This search runs through 17 cadmium-doped crystals, one calculation at a time, until one has a substitution energy of 4.742 eV, within 0.200 eV. All calculations use PBEsol in the unnamed plane-wave code. The table below gives the distance to the site's neighbours for each candidate, taken from earlier calculations.

| candidate | crystal structure | defect | mean distance to neighbours (Å) |
|---|---|---|---|
| In4CuAg3Te8 | P-4 | Cd-doped, cell of 32 atoms | 2.8030 |
| Ba2In2O5 | Ima2 | Cd-doped, cell of 36 atoms | 2.2669 |
| GaCuSiSe4 | I-4 | Cd-doped, cell of 35 atoms | 2.6060 |
| GaPt5P | P4/mmm | Cd-doped, cell of 28 atoms | 2.8258 |
| AlCu | C2/m | Cd-doped, cell of 30 atoms | 2.7820 |
| AlIn3N4 | P-43m | Cd-doped, cell of 32 atoms | 2.2246 |
| AlPt2 | Pnma | Cd-doped, cell of 24 atoms | 2.7606 |
| YScGaN3 | P3m1 | Cd-doped, cell of 24 atoms | 2.3539 |
| In3Pd2 | P-3m1 | Cd-doped, cell of 30 atoms | 2.7681 |
| InCuSe2 | I-42d | Cd-doped, cell of 32 atoms | 2.6229 |
| In2Pt | antifluorite | Cd-doped, cell of 24 atoms | 2.7913 |
| MnCu2SnS4 | I-42m | Cd-doped, cell of 32 atoms | 2.5017 |
| MgCu2GeTe4 | I-42m | Cd-doped, cell of 32 atoms | 2.7865 |
| Ga4SbAs2N | Pmm2 | Cd-doped, cell of 32 atoms | 2.3952 |
| PbTiO3 | P4mm | Cd-doped, cell of 40 atoms | 2.2019 |
| ScInCu2O4 | P-3m1 | Cd-doped, −1% biaxial strain in the (0001) plane, cell of 32 atoms | 2.2504 |
| Ti4O5 | I4/m | Cd-doped, cell of 36 atoms | 2.2018 |

The choice of candidates is guided by what earlier results show for cadmium-doped crystals: a larger distance to the site's neighbours usually comes with a lower substitution energy.

1. The calculation for Cd-doped AlCu, the first candidate, gives 0.541 eV.
2. Too low, so we move to a smaller distance to the site's neighbours. The choice is Cd-doped Ga4SbAs2N, whose distance to the site's neighbours is 2.3952 Å, and its result is −0.066 eV.
3. Against expectation, the result for Cd-doped Ga4SbAs2N is further from the target than before. The distance to the site's neighbours is only part of the story, and the search proceeds. Since the value falls short, the search moves to Cd-doped Ti4O5, whose distance to the site's neighbours of 2.2018 Å is smaller. It gives 4.663 eV.

The value now falls within the accepted range around the target, so this is the crystal the search was after.